The density of HfTe2 (CdI2 type) as a function of strain along [1-100] under uniaxial stress

At which strain along [1-100] under uniaxial stress does HfTe2 (CdI2 type) reach a density of 8.64 g/cm³, within 0.01 g/cm³? We answer this with PBE+D3(BJ) calculations in VASP 6.6.1. Any run has to use one of -4.5, -3, -1.5 and 0 %.

We start at 0 % and obtain 8.41 g/cm³. Next comes -3 %, chosen because stretching a crystal usually lowers its density and the value so far is too low. This run gives 8.57 g/cm³.

From a straight line through the two latest results, the target should lie near -4.3 %. The closest setting, -4.5 %, gives 8.64 g/cm³. Since this falls within the tolerance, no further run is needed.